## Hf3SnO8 (P-4m2): minimum direct gap as controlled by pressure

Using GLLB-SC in GPAW, the pressure was adjusted from run to run to bring the minimum direct gap of Hf3SnO8 (P-4m2) to 5.16 eV, within 0.01 eV. Before these calculations, all geometries had been optimised using r2SCAN. The available settings are limited to 0, 2, 4 and 6 GPa.

At 6 GPa, the starting point, the result is 5.22 eV. The first run used a setting at one end of the available range, and its value was too high. Only settings on one side therefore remain, and the next is 2 GPa, which gives 5.09 eV. The last two runs, joined by a straight line, point to about 4.2 GPa. Taking the nearest available setting, 4 GPa, gives 5.15 eV. The result falls within the tolerance, which completes the search.